## Search for the biaxial strain in the (0001) plane at which ZrSeS (P3m1) reaches a target band gap

This section describes a search for the biaxial strain in the (0001) plane that brings the band gap of ZrSeS (P3m1) to 0.591 eV, with a tolerance of 0.008 eV. All runs use LDA in Elk. The geometries are those obtained from an earlier relaxation with r2SCAN+D3(BJ). Only the settings 0, +1, +2 and +3 % are available for runs.

A first calculation at 0 % yields 0.507 eV. Because the first run was placed at the end of the available range and its value was too low, the search is restricted to the settings on one side. The next run uses +1 %, and 0.593 eV is obtained. The search therefore ends, the target of 0.591 eV having been reached within the tolerance after two runs.